At what thickness of a film with (110) faces does the density of states near the Fermi level of MoSi2 (I4/mmm) come to 0.384 states/eV per atom, within 0.020 states/eV per atom? To answer this, we carried out LDA calculations with FLEUR MaX-R8.1. All structures were taken from an earlier relaxation with PBE. Runs could be performed only at 4.6, 6.8, 9.1 and 11.4 Å.

A first run at 4.6 Å gives 0.741 states/eV per atom. Because the first run was made at an extreme setting and its value came out too high, the search can move in one direction only. With 6.8 Å, the result is 0.554 states/eV per atom. The value approached the target without reaching it, so the next run is further along, at 9.1 Å. This yields 0.454 states/eV per atom. The last step went in the right direction but not far enough, so the next run goes further, to 11.4 Å. It gives 0.396 states/eV per atom. With this, the target of 0.384 states/eV per atom is met within the tolerance, and the search is finished after four runs.